Using r2SCAN in VASP 6.6.1, I searched for the strain along [1-100] under uniaxial stress that brings the volume per atom of Zr2Hf3N5 (R-3m) to 11.84 Å³, within 0.01 Å³. The settings are limited to -2, -1, 0, +1 and +2 %, so any run has to use one of them.

At 0 %, the first run gave 11.73 Å³. The value so far is too low. Since stretching a crystal usually gives it more volume, I moved to +1 %, which gave 11.78 Å³. A straight line through the last two runs reaches the target at about +2.2 %. The nearest setting available is +2 %, and it gave 11.84 Å³. Since this lies within the tolerance, no further runs were needed. The search took three runs in total.